Calculations with LAK in VASP, performed for one candidate at a time, were used to find which of 12 crystals of space group I-4 has a band gap of 4.236 eV, within 0.200 eV. Each structure had been relaxed with r2SCAN before the present calculations. Already known for all candidates, the mean atomic mass is shown below.

```
candidate   mean atomic mass (u)
AlTlCdTe4                 122.02
ZnGaInTe4                 108.62
Zn4SiGeO8                  35.02
ZnAu2GeTe4                130.29
ZnAg2GeTe4                108.02
ScSbO4                     38.45
HfSn5N8                    63.15
AlInCdTe4                 109.23
Zn4HgTe5                  110.01
HfSi5N8                    30.78
Cd2GeSnAs4                 89.48
AlGaCdTe4                 102.79
```

Among crystals of space group I-4, a higher mean atomic mass has mostly gone with a smaller band gap in earlier results. The search was guided by this relation.

We began with ZnGaInTe4, whose band gap comes out as 1.597 eV.

The result falls short of the target. Moving to a lower mean atomic mass, we calculated Zn4SiGeO8 (35.02 u) and obtained 3.125 eV.

Being too low, the value calls for a lower mean atomic mass. For HfSi5N8, with 30.78 u, the result is 4.314 eV.

Since its value matches the target of 4.236 eV within the tolerance, this crystal is the one that was looked for.